The task is to find a thickness of a film with (11-20) faces for AlGa3AsP3 (R3m). At that thickness of a film with (11-20) faces, the ionisation energy should be 5.26 eV, within 0.01 eV. Calculations with PBE in SIESTA answer this. These calculations used fixed structures. They had been relaxed earlier with PBEsol. The settings at which a calculation may be performed are restricted to 3.9, 5.8, 7.8 and 9.7 Å.

The first result is 5.28 eV. It comes from the run at 5.8 Å. The value is above the target. The direction is not yet known. A second run at 9.7 Å gives 5.20 eV. Between 5.8 Å and 9.7 Å the value crosses the target. A run at 7.8 Å is made inside that range. It yields 5.26 eV. At 7.8 Å the value is 5.26 eV. That is within the tolerance. The search is done after three runs.